# Finding the strain along [110] under uniaxial stress that gives ZrCoBi (half-Heusler) a target transverse strain

The aim is to find the strain along [110] under uniaxial stress at which ZrCoBi (half-Heusler) has a transverse strain of -0.23 % (tolerance 0.04 %). Calculations were run with PET-OMAD-S in UPET 0.3.1. The available settings are limited to -1.5, -0.75, +0.75 and +1.5 %.

At +1.5 %, the starting point, the result is -0.42 %. The current value is too low, and a crystal that is stretched in one direction usually shrinks across it. The search therefore continued with -0.75 %, which produced 0.23 %.

A straight line through the last two runs reaches the target at about +0.84 %. The nearest available setting is +0.75 %, which gives -0.21 %. At +0.75 %, with -0.21 %, the target of -0.23 % is met. The search took three runs.